The question here is which of 13 films that contain sulfur has an ionisation energy of 4.96 eV, within 0.09 eV. I calculated the ionisation energy for one candidate at a time with HSE06@PBE in GPAW 26.7.0. The structures used here had previously been relaxed with PBE.

For each candidate, the band gap was already available from earlier calculations. These values are as follows.

```
candidate,crystal structure,film,band gap (eV)
Zn3CdS4(11-20),–,"8 Å, S at the surface",3.3
Na2Nb2SO5(10-11),–,"9 Å, S at the surface",4.3
MgPbSeS(11-20),R3m,6.1 Å,1.4
Ga2SeS2(100),Imm2,7.5 Å,3.2
GaInS3(010),Cm,5.8 Å,3.0
Pb2SeS(110),P4/mmm,6.1 Å,2.0
Zr3S2O4(100),–,"7 Å, S at the surface",2.6
ZnHgS2(11-20),R3m,6.0 Å,2.4
SnPbTeS(11-20),R3m,6.6 Å,0.8
KYS2(11-20),R-3m,6.1 Å,3.0
NaSbSeS(11-20),R3m,4.1 Å,2.5
Zn4TeSeS2(010),Cm,8.1 Å,3.0
SnS2(110),Fd-3m,10.5 Å,1.7
```

In earlier results for films that contain sulfur, those with a larger band gap mostly had a higher ionisation energy. I relied on this when choosing the next candidate.

A first calculation for Zn3CdS4(11-20) gave 6.96 eV. The value was too high. MgPbSeS(11-20) has a smaller band gap (1.4 eV) and gave 5.00 eV. This crystal is the one that was sought, and the search ended after two runs.